Crystals of space group P3m1 that contain nitrogen: search for a prescribed formation energy

From a set of 8 crystals of space group P3m1 that contain nitrogen, a crystal with a formation energy of 0.19 eV/atom is sought, with a tolerance of 0.03 eV/atom. The formation energy is computed for one candidate at a time using revPBE+D3(BJ) in CP2K. Values of the mean nearest-neighbour distance from earlier calculations are available for each candidate and are shown in the table below.

| candidate | mean nearest-neighbour distance (Å) |
|---|---|
| ZnSiN2 | 1.7724 |
| Al2InAsN2 | 2.0308 |
| ZnGeN2 | 1.8775 |
| Al3In3As4N2 | 2.2814 |
| Al3SbPN | 2.1592 |
| ZnSnN2 | 2.0453 |
| Al3Sb3As4N2 | 2.3239 |
| In3SbPN | 2.4122 |

The selection of candidates is guided by earlier results for crystals of space group P3m1 that contain nitrogen, in which a larger mean nearest-neighbour distance mostly goes with a higher formation energy. The search begins with Al3SbPN. Its formation energy is calculated to be -0.25 eV/atom. Since the result falls short of the target, the next candidate should have a larger mean nearest-neighbour distance. In3SbPN, at 2.4122 Å, is selected and yields 0.18 eV/atom. With this result the search is complete after two runs. The crystal matches 0.19 eV/atom within the tolerance.